Using VASP 6.6.1 with OFR2, we searched for the thickness of a film with (001) faces that brought the electron affinity of Ta2ZnO6 (P4_2/mnm) to 4.50 eV, within a tolerance of 0.02 eV. The geometries were taken from an earlier relaxation with HSE06. Only the settings 4.6, 9.2, 13.7 and 18.3 Å were available for the calculations.

The search began at 18.3 Å, which gave 4.47 eV. Since the opening run at an outermost setting fell short of the target, the search continued on the one remaining side, with 13.7 Å, which yielded 4.51 eV. This met the target of 4.50 eV within the tolerance, completing the search after two runs.